For Zr2TaNb2N5 (R3m), the biaxial strain in the (0001) plane is varied until the calculated mean nearest-neighbour distance equals 2.2006 Å within 0.0007 Å. All runs use PBEsol in VASP 6.6.1. Calculations are available only at the settings -2.25, -1.5, -0.75 and 0 %.

The initial run is made at 0 % and gives 2.2061 Å. At this stage the value was too high. It is known that stretching a crystal usually moves its atoms apart. The search therefore turned to −0.75 %, and the result was 2.2010 Å. That result is within the tolerance, and the search is complete after two runs.